### Control of volume per atom in B4SbAsP2 (Pmm2) by share of Sb replaced by Bi

At which share of Sb replaced by Bi does the volume per atom of B4SbAsP2 (Pmm2) come to 13.862 Å³, within 0.030 Å³? This question is addressed by GFN1-xTB calculations performed with tblite. The settings considered here are limited to 0, 33.3, 66.7 and 100 %.

At 0 %, the first run returns 13.291 Å³. Because the first run, performed at the limiting setting, fell short of the target, the search is confined to one side, and 33.3 % is evaluated next, yielding 13.475 Å³. The last step went the right way but stopped short of the target, so 66.7 % is tried next, returning 13.669 Å³. A straight line through the last two runs reaches the target at approximately 100 %. The nearest available setting, 100 %, gives 13.873 Å³. Agreement with 13.862 Å³ is thus achieved within the tolerance, concluding the search after four runs.